This search covers 8 crystals of two elements. The goal is a minimum direct gap of 3.860 eV within 0.200 eV, and we calculate candidates one at a time using WC+SOC in FLEUR. The geometries come from an earlier relaxation with PBE. The mean atomic mass of each candidate is known beforehand and is shown below.

```
candidate         mean atomic mass (u)
NaF (rock salt)                  20.99
HfO2 (P4_2/nmc)                  70.16
PbS (rock salt)                 119.63
KF (rock salt)                   29.05
CsI (CsCl type)                 129.91
CsBr (CsCl type)                106.41
Li3As (Fm-3m)                    23.94
CsCl (CsCl type)                 84.18
```

In earlier results for crystals of two elements, the ones whose mean atomic mass is higher mostly have a minimum direct gap that is smaller, so the mean atomic mass is a useful guide here.

The first candidate is NaF, and its minimum direct gap comes out as 6.052 eV. The value lies above the target, and HfO2, whose mean atomic mass of 70.16 u is higher, is tried next. The result is 4.619 eV. A linear estimate based on the last two results gives a mean atomic mass of roughly 96.20 u. Among those left, CsBr is closest at 106.41 u. Its result is 3.950 eV. That matches the target of 3.860 eV, and the search ends after three runs.